We're looking among 15 crystals that contain indium for one with a mean nearest-neighbour distance of 2.044 Å, to within 0.040 Å. We work through them one by one, using PBEsol in VASP.

We start from the mean atomic mass of each candidate, which is already known:

| candidate | structure | mean atomic mass (u) |
|---|---|---|
| ScGaIn2O6 | P-6m2 | 44.03 |
| AlInAu2S4 | P222_1 | 83.00 |
| Ga2In2BiAs3 | P3m1 | 100.35 |
| GaInP2 | Pm | 61.62 |
| InBi2 | P6/mmm | 177.59 |
| Y3Al4InO12 | R3 | 34.07 |
| In4SbAsP2 | P-42m | 89.74 |
| InAuPd6 | P4/mmm | 118.79 |
| ScZn2GaIn2O8 | Pm | 43.08 |
| InAu4As | F-43m | 162.94 |
| Ga3InSb3P | Cm | 90.03 |
| In4Cu3 | I4/mmm | 92.85 |
| ScInO3 | Cm | 41.55 |
| InIO3 | P6_3 | 57.94 |
| V2In | I4/mmm | 72.23 |

For crystals that contain indium, a higher mean atomic mass has mostly gone with a larger mean nearest-neighbour distance in earlier results, so that's a useful guide here.

The first candidate is V2In, which gives 2.606 Å. The value being too high, the search turns to Y3Al4InO12, which has a lower mean atomic mass (34.07 u). Its calculated value is 1.989 Å. A linear estimate from the last two runs points to a mean atomic mass of around 37.47 u. So next is ScInO3, at 41.55 u, and the result is 2.056 Å. So the search stops here: this crystal is the one, found after three runs.